At which biaxial strain in the (110) plane does the volume per atom of ZrGeO4 (I-4m2) come to 12.75 Å³, within 0.02 Å³? This was determined from r2SCAN calculations in VASP. Calculations can be carried out at -1.5, 0, +1.5 and +3 % only.

A first calculation was made at 0 %, giving 12.44 Å³. The value so far is too low. Since stretching a crystal usually gives it more volume, the next run uses +1.5 %, which gives 12.60 Å³. A linear estimate from the last two runs puts the target at about +2.9 %. The closest setting available, +3 %, was used and gives 12.75 Å³. This falls within the tolerance, so the search is complete after three runs.

The runs are summarized in the following table, in chronological order.

<table>
<tr><th>strain (%)</th><th>volume per atom (Å³)</th></tr>
<tr><td>0</td><td>12.44</td></tr>
<tr><td>1.5</td><td>12.60</td></tr>
<tr><td>3</td><td>12.75</td></tr>
</table>